The question addressed here is at which biaxial strain in the (0001) plane the density of ZrPCl (P3m1) comes to 3.565 g/cm³ within 0.010 g/cm³. Calculations with r2SCAN+rVV10 in VASP 6.6.1 provide the answer. Runs can be carried out at -2.4, -1.2, 0, +1.2 and +2.4 %, and at no other setting.

The search begins at 0 %, where the result is 3.651 g/cm³. Physical reasoning fixes the next step. The present value is too high, and stretching a crystal usually lowers its density, so the search continues with +2.4 %, giving 3.525 g/cm³. Following a straight line through the two latest results leads to about +1.6 %. The nearest setting, +1.2 %, produces 3.587 g/cm³. The search concludes without success. The target of 3.565 g/cm³ lies between the values for the adjacent settings +1.2 % and +2.4 %, and both miss it by more than the tolerance. The closer value, 3.587 g/cm³, belongs to +1.2 %. A linear estimate puts the required setting at about +1.6 %.

In the order in which they were performed, the runs are as follows.

<table>
<tr><th>strain (%)</th><th>density (g/cm³)</th></tr>
<tr><td>0</td><td>3.651</td></tr>
<tr><td>2.4</td><td>3.525</td></tr>
<tr><td>1.2</td><td>3.587</td></tr>
</table>